Which of 11 crystals of space group P3m1 that contain selenium has an elastic constant C11 of 63 GPa, within 1 GPa? We calculate the elastic constant C11 with SevenNet-0 in SevenNet, one candidate after another.

Earlier calculations give the mean nearest-neighbour distance of each candidate, as the following table lists.

| candidate | mean nearest-neighbour distance (Å) |
|---|---|
| Mg3Cd3Se2S4 | 2.53 |
| Cd6TeSe5 | 2.70 |
| Cd6SeS5 | 2.58 |
| Zn2TeSe | 2.54 |
| ZnCd2HgSe4 | 2.62 |
| Mg3HgSe2S2 | 2.52 |
| MgZnSeS | 2.42 |
| Cd5HgSe2S4 | 2.59 |
| Cd2SeS | 2.60 |
| MgCd3Te2Se2 | 2.72 |
| Hg6TeSe5 | 2.72 |

The choice follows a trend from earlier results for crystals of space group P3m1 that contain selenium: where the mean nearest-neighbour distance is larger, the elastic constant C11 is mostly lower.

For the first candidate, Mg3HgSe2S2, the calculation yields 69 GPa.

The result is too high. A larger mean nearest-neighbour distance points to Cd5HgSe2S4, with 2.59 Å, and the calculation gives 67 GPa.

The value exceeds the target, so we move to ZnCd2HgSe4, whose mean nearest-neighbour distance of 2.62 Å is larger. It gives 63 GPa.

This crystal meets the target of 63 GPa, and the search stops.